Using LAK in VASP, I searched for the share of Br replaced by Cl at which Cd3Br4F2 (I4/mmm) has a band gap of 3.037 eV, to within 0.040 eV. The geometries come from an earlier relaxation with PBE. The available runs cover 0, 25, 50, 75 and 100 % and nothing in between.

The run at 0 % comes out at 2.625 eV.
My first run used a setting at one end of the available range, and the value came out too low. That left only the settings on one side. I ran 25 % next, and it gave 2.796 eV.
From a straight line through the last two runs I expect the target near 60 %, so I go to 50 %, the closest available. The result is 3.025 eV.
That is within the tolerance, so I ended the search here after three runs.